The aim is to find, among 15 crystals of space group P3m1, a crystal whose mean nearest-neighbour distance is 2.62 Å within 0.03 Å. Each candidate is calculated in turn with PBE in Quantum ESPRESSO.

The mean atomic mass of each candidate is already known:

\begin{tabular}{lr}
\hline
candidate & mean atomic mass (u) \\
\hline
Ti5NbC3N3 & 34 \\
Cd2TeSe & 108 \\
ScAlN2 & 25 \\
HfTi2TaN4 & 64 \\
TaNbC & 95 \\
ScGaN2 & 36 \\
Al2SbAs & 63 \\
In3SbAsP & 95 \\
CuSbTeSe & 98 \\
ScInN2 & 47 \\
AlGaBi2 & 129 \\
GaAgO2 & 52 \\
K2NaNb3O9 & 35 \\
MgZn3Se4 & 67 \\
Si5GeC6 & 24 \\
\hline
\end{tabular}

Earlier results for crystals of space group P3m1 show that those with a higher mean atomic mass mostly have a larger mean nearest-neighbour distance, and this guides the choice.

The first calculation, for AlGaBi2, gives 2.79 Å.

Since the value is too high, Cd2TeSe follows, with its lower mean atomic mass of 108 u. The result is 2.73 Å.

The last two results, joined by a straight line, suggest a mean atomic mass of about 70 u. Among the remaining crystals, MgZn3Se4 at 67 u is closest. It gives 2.49 Å.

Since the value is too low, TaNbC follows, with its higher mean atomic mass of 95 u. The result is 2.19 Å.

TaNbC goes the wrong way, which shows that mean atomic mass is not all that matters. The search continues from here. Since the value is too low, CuSbTeSe follows, with its higher mean atomic mass of 98 u. The result is 2.64 Å.

It is therefore the crystal that was sought, and no further candidates need checking.